The question is simple to state: what biaxial strain in the (001) plane gives Sc2GaInO6 (Cm) a minimum direct gap of 3.305 eV, to within 0.020 eV? Calculations with PBEsol in SIESTA 5.4.2 provide the answer. I can only run the calculation at the following settings: -1.2, 0, +1.2 and +2.4 %.

My first run is at 0 %. The result is 3.446 eV. The value so far is too high, but I do not yet know which way to go. A second run at +1.2 % gives 3.308 eV. That meets the tolerance, and the search is complete.